Target: volume per atom of Si5Ge (P-3m1) equal to 20.315 Å³ (tolerance 0.030 Å³). Varied: strain along [0001] under uniaxial stress. Method: PBEsol, GPAW 26.7.0. The permitted settings are -2, -1, 0, +1 and +2 %. No other values can be requested.

Run 1: +2 %, result 20.825 Å³. 0 % is chosen next. The value so far is too high, and stretching a crystal usually gives it more volume. The run with 0 % gives 20.556 Å³. A linear estimate based on the last two runs gives −1.8 %. The closest available setting is −2 %. It yields 20.296 Å³. The result matches 20.315 Å³ within the tolerance. The search ends after three runs.

All runs, in chronological order:

```
strain (%)  volume per atom (Å³)
2                         20.825
0                         20.556
−2                        20.296
```